Search over thickness of a film with (001) faces for a target density of states near the Fermi level of WMo (P2_1/m)

I wanted to find the thickness of a film with (001) faces at which WMo (P2_1/m) had a density of states near the Fermi level of 0.600 states/eV per atom, to within 0.002 states/eV per atom, and ran r2SCAN calculations in VASP to find it. The crystal structures had been relaxed with PBEsol before these calculations. Only the settings 5.1, 10.3, 15.4 and 20.5 Å were available for runs, so I could not check anything in between.

At 5.1 Å, the first result was 0.954 states/eV per atom. The result from the first run, made at an end setting, was too high. Because no setting existed past that end, the search could only continue in one direction, and 10.3 Å gave 0.679 states/eV per atom. The step was in the right direction but too small. Going further to 15.4 Å gave 0.600 states/eV per atom. With that run inside the tolerance, the search was complete after three runs.